The aim is to find the shear strain between [11-20] and [1-100] that brings the band gap of Sc2Al2InN5 (R-3m) to 0.86 eV, to within 0.01 eV. Calculations use PBE in VASP. Runs can only be done at 0, +1.5, +3 and +4.5 %.

At 0 %, the first result is 0.90 eV. Because the first run already sat at one end of the range and came out too high, the search can only move to one side. With +1.5 %, the result is 0.88 eV.

Drawing a straight line through the last two points puts the target near +3.0 %. We run the closest available setting, +3 %, and get 0.85 eV. The target of 0.86 eV is thus met within the tolerance after three runs.

The runs described above are listed below in the order they were made.

| strain (%) | band gap (eV) |
|---|---|
| 0 | 0.90 |
| 1.5 | 0.88 |
| 3 | 0.85 |